Here the target is a uniaxial stress of -1.7 GPa for SnO2 (I4/m), within 0.4 GPa, and the quantity we vary is the strain along [001] under uniaxial stress. Calculations are done with vdW-DF-cx in SIESTA. Keep in mind that calculations are available only at -1.6, -0.8, +0.8 and +1.6 %, so the answer has to be one of these settings.

At +0.8 %, the first calculation yields 1.7 GPa.

So far the result is too high. Recall that more stretching needs more tensile stress. Following that, we try -1.6 % next and obtain -3.7 GPa.

The linear estimate through the last two runs is about -0.71 %. At -0.8 %, the nearest setting available, the result is -1.9 GPa.

The target is met within the tolerance, and the search is complete.